Here we search for the biaxial strain in the (11-20) plane that brings the density of Nb4VC5 (R-3m) to 7.16 g/cm³ within 0.02 g/cm³, using MACE-MPA-0 in MACE. The available settings are -1, 0, +1 and +2 %, and no others can be used for a run.

The first run, at 0 %, gives 7.31 g/cm³. At this point the value is too high. Recall that stretching a crystal usually lowers its density. Following this, we move to +2 %, which gives 7.13 g/cm³. The target is bracketed by 0 % and +2 %. A run at +1 %, between the two, gives 7.22 g/cm³. Neither +1 % nor +2 % comes within the tolerance, although the target of 7.16 g/cm³ lies between their results. The closest is +2 %, with 7.13 g/cm³. A straight line between the two results reaches 7.16 g/cm³ at about +1.7 %.